This part of the report searches 14 bismuth-doped crystals that contain oxygen for one with a substitution energy of 3.2 eV, within 0.3 eV, and the substitution energy of each candidate is calculated in turn with PET-MAD-S 1.6 in UPET.

The following table summarises the distance to the site's neighbours of each candidate as known from earlier calculations.

| candidate | crystal structure | defect | mean distance to neighbours (Å) |
|---|---|---|---|
| InSnBrO3 | Pmmm | Bi-doped, cell of 24 atoms | 2.311 |
| SrTiO3 | cubic perovskite | Bi-doped, cell of 40 atoms | 2.726 |
| PtRhO4 | Cmmm | Bi-doped, cell of 24 atoms | 2.103 |
| Mg3Zn2O5 | R-3m | Bi-doped, cell of 70 atoms | 2.311 |
| HfSn3O8 | P2/m | Bi-doped, cell of 24 atoms | 2.181 |
| HfSiO4 | I4_1/amd | Bi-doped, cell of 36 atoms | 2.287 |
| Mg5ZnO6 | Cmmm | Bi-doped, cell of 24 atoms | 2.326 |
| RhIr3O8 | Cmmm | Bi-doped, cell of 24 atoms | 2.122 |
| GeSn3O8 | Pmmm | Bi-doped, cell of 24 atoms | 2.146 |
| Ba2LiOsO6 | Fm-3m | Bi-doped, cell of 40 atoms | 2.099 |
| IrO2 | P4_2/mnm | Bi-doped, cell of 24 atoms | 2.135 |
| GePbO4 | Cmmm | Bi-doped, cell of 24 atoms | 2.135 |
| OsO2 | P4_2/mnm | Bi-doped, cell of 24 atoms | 2.215 |
| MgZn3O4 | P3m1 | Bi-doped, cell of 32 atoms | 2.222 |

For bismuth-doped crystals that contain oxygen, earlier results indicate that a larger distance to the site's neighbours usually goes together with a higher substitution energy. This helped in deciding which candidate to try.

The first candidate is Bi-doped IrO2, whose substitution energy comes out as 0.8 eV. The result is too low, which points to a larger distance to the site's neighbours. The next candidate is therefore Bi-doped HfSiO4, with a distance to the site's neighbours of 2.287 Å, and it gives 9.4 eV. The last two results give a straight line that reaches the target at a distance to the site's neighbours of roughly 2.177 Å, and Bi-doped HfSn3O8, whose distance to the site's neighbours of 2.181 Å is nearest among those left, gives 3.1 eV. This value is sufficiently close to the target, so this crystal is the one the search was aiming for.